# Biaxial strain in the (110) plane required for a target in-plane stress in Y3InC (Pm-3m)

The question considered is which biaxial strain in the (110) plane brings the in-plane stress of Y3InC (Pm-3m) to -2.26 GPa, with a tolerance of 0.40 GPa. It is answered by PET-OMat-S calculations in UPET 0.3.1. Results exist for the settings -2.4, -1.2, +1.2 and +2.4 % only. Intermediate settings were not computed.

A first calculation at -2.4 % gives -4.74 GPa.

As more stretching needs more tensile stress, and the value obtained so far was too low, the search continued with +1.2 %. The result was 2.07 GPa.

A linear estimate from the last two results places the target near -1.1 %. The closest setting, -1.2 %, gives -2.29 GPa.

This is within the tolerance, and the search ends here.